We look for the share of Y replaced by Lu that brings the band gap of NaYS2 (R-3m) to 1.906 eV, allowing a tolerance of 0.005 eV. The calculations use LDA in GPAW 26.7.0. Calculations are available only at 0, 33.3, 66.7 and 100 %, so the answer has to be one of these settings.

At 66.7 %, the starting point, the result is 1.937 eV. The value is above the target. With only one point we cannot tell the direction, so we try 0 % as well, which gives 2.008 eV.

A straight line through the last two runs reaches the target at about 96 %. The nearest available setting is 100 %, which gives 1.905 eV. The run at 100 % gives 1.905 eV and so meets the target. In total we needed three runs.